We look for the biaxial strain in the (001) plane that brings the band gap of KSrHfBiO6 (F-43m) to 0.745 eV, to within 0.020 eV, with vdW-DF-cx calculations run in SIESTA. The available settings are 0, +0.75, +1.5 and +2.25 %, and no others.

Starting point: 0 %, giving 0.982 eV. The first run used an end setting of the range and its result was too high, so only settings on one side remain. The next is +1.5 %, which gives 0.731 eV. The result is close enough to 0.745 eV, and the search ends here. Between the runs, interpolation gives about +1.416 % for a value of exactly 0.745 eV.